# Which share of Al replaced by In gives GaAlN2 (P3m1) the wanted band gap

The question is at which share of Al replaced by In the band gap of GaAlN2 (P3m1) reaches 1.972 eV, within 0.200 eV. I answered it with HSE06@PBE calculations in GPAW 26.7.0. These values rest on structures relaxed with r2SCAN. The available settings for runs are 0, 33.3, 66.7 and 100 %, and no others.

The first setting is 100 %. The result is 1.341 eV. With the first run at the limit of the range giving a value that was too low, every remaining setting lies on one side of it. Next in line was 33.3 %, which gave 3.352 eV.

The linear estimate from the last two runs is about 79 %. The closest setting available is 66.7 %, giving 2.396 eV. No setting reaches the target of 1.972 eV within the tolerance. The target lies between the results for 66.7 % and 100 %, which are neighbouring settings, but neither result is close enough. The closest is 66.7 %, at 2.396 eV. A straight line between the two results reaches 1.972 eV at about 80 %.